The task is to determine the share of Zn replaced by Hg that brings the maximum zone-centre vibration frequency of ZnTe (zinc blende) to 175.4 cm⁻¹ within 2.0 cm⁻¹. All runs use PBEsol in VASP 6.6.1. The accessible settings are limited to 0, 25, 50, 75 and 100 %.

The first run, at 75 %, gives 165.5 cm⁻¹. With the value too low and no direction yet known, the next setting is 50 %. Result: 171.8 cm⁻¹. By a linear estimate, the target lies at about 36 %. Running at the nearest available setting, 25 %, gives 176.3 cm⁻¹. The target of 175.4 cm⁻¹ is met within tolerance, and the search stops here.

The runs are summarized below in the sequence in which they were carried out.

```
share replaced (%),max. vibration at Γ (cm⁻¹)
75,165.5
50,171.8
25,176.3
```